# Selecting from crystals of space group P3m1 a crystal of given mean nearest-neighbour distance

Among 9 crystals of space group P3m1, we look for one whose mean nearest-neighbour distance comes to 2.7995 Å within 0.0400 Å, calculating the mean nearest-neighbour distance with r2SCAN+D3(BJ) in the unnamed code for one candidate after another.

The candidates are listed below together with their mean atomic mass, which is known already.

| candidate | mean atomic mass (u) |
|---|---|
| GaAlN2 | 31 |
| SbTeI | 125 |
| GeC | 42 |
| ScInN2 | 47 |
| Zr2Hf3Se7S3 | 91 |
| AlGa2As3 | 65 |
| AsTeI | 110 |
| ZnHgTeSe | 118 |
| AlGaIn2Se3S | 74 |

In earlier results for crystals of space group P3m1, the mean atomic mass and the mean nearest-neighbour distance have mostly risen together, so that a higher mean atomic mass points to a larger mean nearest-neighbour distance. This serves as a guide for the search. The first candidate is GaAlN2, whose mean nearest-neighbour distance comes out as 1.9001 Å. Since the result falls short of the target, we turn to a higher mean atomic mass and take AsTeI, with 110 u, which gives 2.8773 Å. The value is above the target, and the next candidate is therefore AlGaIn2Se3S, whose mean atomic mass of 74 u is lower. Its result is 2.5171 Å. Joining the last two results by a straight line suggests a mean atomic mass of about 102 u for the target. Among the crystals not yet calculated, Zr2Hf3Se7S3, with 91 u, lies nearest, and its result is 2.6340 Å. The search ends after four runs without a crystal that meets the requirement. Both the values obtained and the guiding rule indicate that a mean atomic mass between 91 u and 110 u would be needed, yet no untried candidate has a mean atomic mass in that range. Of the crystals examined, AsTeI came nearest, with 2.8773 Å.